The task is to find which of 15 crystals of space group P6_3/mmc has a minimum direct gap of 0.7 eV, within 0.1 eV. The minimum direct gap is calculated for one candidate at a time with LDA in CP2K 2026.2. From previous calculations, the following values of the formation energy are known for the candidates.

```
candidate  formation energy (eV/atom)
GaCuO2                         −1.536
AlInS3                         −0.900
ScAlO3                         −3.249
InS                            −0.634
MoTe2                          −0.213
ScInO3                         −2.803
GaCuS2                         −0.472
YN                             −2.022
GeO2                           −1.732
Na3Sb                          −0.448
InTe                           −0.316
YAlO3                          −3.608
ScN                            −2.255
MoSe2                          −0.681
BN                             −1.572
```

Earlier results for crystals of space group P6_3/mmc show that those with a higher formation energy mostly have a smaller minimum direct gap. This trend guides the choice of candidates here.

The first calculation, for InTe, yielded 0.3 eV.

Too low. Following the rule of thumb, MoSe2 was chosen next for its lower formation energy of −0.681 eV/atom, and it gave 1.5 eV.

The straight line through the two latest results met the target at a formation energy of about −0.438 eV/atom, and Na3Sb, at −0.448 eV/atom, was the nearest candidate left. It gave 0.5 eV.

Drawing a straight line through the previous two results pointed to a formation energy of about −0.495 eV/atom. Among those left, GaCuS2 (−0.472 eV/atom) was closest. Its result was 0.5 eV.

As the value is too low, the search moved to a lower formation energy, choosing InS (−0.634 eV/atom). The calculation gave 0.7 eV.

The result matches the target of 0.7 eV, so this is the crystal that was looked for. The search took five runs.